# Finding the biaxial strain in the (10-10) plane at which Ti (P6/mmm) has a desired mean nearest-neighbour distance

The aim was to find the biaxial strain in the (10-10) plane at which Ti (P6/mmm) attained a mean nearest-neighbour distance of 2.762 Å within 0.001 Å. Calculations were performed with GFN1-xTB in tblite. Only the settings 0, +1, +2 and +3 % were available for the calculations.

The starting point was 0 %, with a result of 2.760 Å. Because stretching a crystal usually moves its atoms apart and the last result was too low, the search proceeded to +1 %. This run gave 2.763 Å. The target of 2.762 Å was thus met within the tolerance, and no further runs were made. From interpolation between the runs, the exact target of 2.762 Å was estimated at about +0.67 %.